For GaAs (zinc blende), the pressure giving a band gap of 1.241 eV within 0.030 eV is searched for, using r2SCAN as implemented in VASP. The settings considered here are restricted to 0, 1.5, 3 and 6 GPa.

An initial run is made at 0 GPa and results in 0.936 eV. The first calculation used the setting at one end of the range and gave a value below the target. The search was accordingly restricted to the remaining side, where 1.5 GPa yielded 1.096 eV.

From a straight line through the two most recent results, the target is expected at about 2.9 GPa. The run is made at 3 GPa, the nearest available setting, and gives 1.243 eV. The target is thus reached within the tolerance, and the search was completed after three runs.